This search looked for the biaxial strain in the (001) plane that brought the volume per atom of SrCaSi (Pnma) to 30.15 Å³, within 0.07 Å³, using r2SCAN calculations in VASP. Runs were possible only at -1, 0, +1 and +2 %.

The search began at 0 %, which gave 30.35 Å³.

The value so far was too high. Since stretching a crystal usually gives it more volume, the next run used −1 %, which gave 29.98 Å³. Between the adjacent settings −1 % and 0 %, the result passed through 30.15 Å³ without either value landing within the tolerance. The recorded best was −1 %, with 29.98 Å³. On a straight line between the two results, the target would be reached at about −0.5 %.